On the pressure at which Ga2InAsP2 (P3m1) attains a set density

The pressure is to be found at which Ga2InAsP2 (P3m1) has a density of 4.85 g/cm³, within 0.02 g/cm³. Calculations are done with GFN1-xTB in tblite. Only the settings 0, 2, 4 and 6 GPa can be used for runs.

The search begins at 0 GPa, which gives 4.56 g/cm³. The value so far is too low. Since pressure raises the density, 2 GPa was run next. It gave 4.69 g/cm³. A straight line through the last two runs reaches the target at about 4.5 GPa. The nearest available setting, 4 GPa, gives 4.80 g/cm³. Not far enough yet. Continuing in the same direction, the run at 6 GPa gives 4.91 g/cm³. The search ends without a match. Between 4 GPa and 6 GPa, which are adjacent settings, the target of 4.85 g/cm³ is crossed, but neither result is within the tolerance. Closest: 4 GPa, giving 4.80 g/cm³. By linear interpolation, the target would be reached at about 4.9 GPa.

The runs are collected in the following table, in the order in which they were carried out.

```
pressure (GPa)  density (g/cm³)
0                          4.56
2                          4.69
4                          4.80
6                          4.91
```